The static permittivity of Bi2SO2 (Pnnm) is to reach 68, within 5, by a suitable choice of pressure. Calculations with r2SCAN in the unnamed code find it. The available settings are limited to 4, 8, 12 and 16 GPa.

We begin at 16 GPa and obtain 59. An end setting was used first and its value is too low. Only one side is left to search, and 8 GPa comes next, with 96.

The results at 8 GPa and 16 GPa bracket the target. The next run is at 12 GPa, in between, and gives 71. This lies within the tolerance, so the search ends after three runs. To hit 68 exactly, interpolation between the runs suggests about 13.00 GPa.